The density of states near the Fermi level of crystals of space group P-6m2 and a search for a set value

The task is to find, among 8 crystals of space group P-6m2, a crystal whose density of states near the Fermi level is 0.497 states/eV per atom within 0.020 states/eV per atom. Each candidate is calculated in turn with HISS+SOC, using the unnamed code. All calculations start from structures that had been relaxed with r2SCAN. Each candidate comes with its mean atomic mass, which is already known:

| candidate | mean atomic mass (u) |
|---|---|
| CuRu5 | 94.8 |
| W2P3 | 92.1 |
| Mo2P3 | 57.0 |
| Nb2P3 | 55.7 |
| NiRu5 | 94.0 |
| PtRu5 | 116.7 |
| AlRu5 | 88.7 |
| Ta2P3 | 91.0 |

The choice of candidate rests on a trend from earlier results for crystals of space group P-6m2. Those with a higher mean atomic mass mostly show a higher density of states near the Fermi level.

The calculation for CuRu5, the first candidate, gives 0.663 states/eV per atom. The value exceeds the target. A crystal with a lower mean atomic mass is next, AlRu5 with 88.7 u, and it gives 0.505 states/eV per atom. This is the crystal sought. It was found after two runs.